Matching a required maximum zone-centre phonon frequency without LO shift within crystals that contain tin

The search covers 11 crystals that contain tin. Maximum zone-centre phonon frequency without LO shift is calculated successively with rev-vdW-DF2 in VASP until a value within 10.0 cm⁻¹ of 188.6 cm⁻¹ is found.

Table: volume per atom per candidate, from earlier calculations.

```
candidate          volume per atom (Å³)
SnSe (Pnma)                       27.35
CaSnO2 (P4mm)                     17.52
WSnSe4 (P-6m2)                    23.10
BaSn2 (CdI2 type)                 35.34
SnPbBr6 (P312)                    35.64
MoSnS4 (P-6m2)                    19.99
SnS (Cmcm)                        24.12
BaSnCO (P3m1)                     20.73
GeSnS2 (P4mm)                     23.20
SnO (P4/nmm)                      17.91
MoSnSe2S2 (P-6m2)                 21.35
```

For crystals that contain tin, earlier results indicate that the maximum zone-centre phonon frequency without LO shift is mostly lower where the volume per atom is larger. Candidates are selected accordingly.

1. First calculated: WSnSe4, with a maximum zone-centre phonon frequency without LO shift of 271.9 cm⁻¹.
2. The value is too high. SnS, whose volume per atom is larger at 24.12 Å³, is calculated next and gives 233.4 cm⁻¹.
3. Too high. Next candidate with a larger volume per atom: SnSe (27.35 Å³), result 178.9 cm⁻¹.

The result matches 188.6 cm⁻¹, so this crystal is the one sought. The search ends after three runs.